### W2Mo2Te5S3 (Pm): finding the strain along [100] under uniaxial stress that gives the wanted volume per atom

For W2Mo2Te5S3 (Pm), which strain along [100] under uniaxial stress gives a volume per atom of 22.936 Å³? A result within 0.020 Å³ counts. We find out with PET-MAD-S 1.6+D3(BJ) in UPET 0.3.1. Pick from -1.5, -0.75, 0, +0.75 and +1.5 %. Those are the only settings we can run.

We start at -1.5 %. The result is 22.830 Å³. The last value was too low. Since stretching a crystal usually gives it more volume, the right move is toward 0 %. The result there is 23.055 Å³. A straight line through the last two points meets the target at roughly -0.79 %. So we try -0.75 % next. The result is 22.940 Å³. That falls within the tolerance. We are done after three runs.